For Sc3InN4 (R-3m), the volume per atom should come to 9.78 Å³, within 0.10 Å³, and the task is to find the share of Sc replaced by Al that does this. Calculations are made with PBEsol in VASP. The calculations can be set up at 0, 33.3, 66.7, 83.3 and 100 %, and at no other settings.

I start at 0 %, which gives 11.54 Å³.

The value from the first run, taken at an end of the range, was too high. The settings left to try all lie on the same side of it. Of these, 33.3 % is next, with a result of 10.87 Å³.

From the last two runs, a linear estimate gives 87 %. The closest setting available is 83.3 %, and it gives 9.74 Å³.

The target of 9.78 Å³ is now met within the tolerance, so the search ends after three runs.

Below is the full list of these runs, in the order in which they were run.

| share replaced (%) | volume per atom (Å³) |
|---|---|
| 0 | 11.54 |
| 33.3 | 10.87 |
| 83.3 | 9.74 |